## Selection of crystals that contain palladium with a given longitudinal speed of sound

We search 13 crystals that contain palladium for a longitudinal speed of sound of 5.0 km/s, within 0.1 km/s, calculating one candidate at a time with PET-OMAD-S in UPET. For each candidate, the volume per atom from earlier calculations is given in the table.

```
candidate              volume per atom (Å³)
Pd2Si (antifluorite)                 15.035
YPdBi (half-Heusler)                 24.253
Ti4PdPt3Si2Sn2 (Cmm2)                17.931
GaAuPdSb (P3m1)                      19.481
PdTe (zinc blende)                   26.620
AuPdPb4 (I422)                       24.151
InPd2Ge (Pmn2_1)                     17.093
Pd3Ru (Cu3Au type)                   14.185
Pd3Sn (Cu3Au type)                   15.668
Au3Pd2Ir (C2/m)                      15.575
LiAl2Pd (Heusler)                    13.823
La2Pd3Pt3 (P-4m2)                    17.748
Cd2PdPt (C2/m)                       16.817
```

Among crystals that contain palladium, a larger volume per atom has mostly gone with a lower longitudinal speed of sound in earlier results, and the search uses this as a guide. For the first candidate, AuPdPb4, the longitudinal speed of sound comes out as 2.6 km/s. Being below the target, this calls for a smaller volume per atom. LiAl2Pd, at 13.823 Å³, gives 5.7 km/s. Joining the last two results by a straight line gives about 16.155 Å³ as the volume per atom for the target. Pd3Sn, with 15.668 Å³, is nearest among those left and gives 4.7 km/s. From a straight line through the two latest results, the target corresponds to a volume per atom of roughly 15.114 Å³. Among the remaining crystals, Pd2Si (15.035 Å³) is closest. Its result is 5.0 km/s. This crystal meets the target of 5.0 km/s within the tolerance, and the search stops.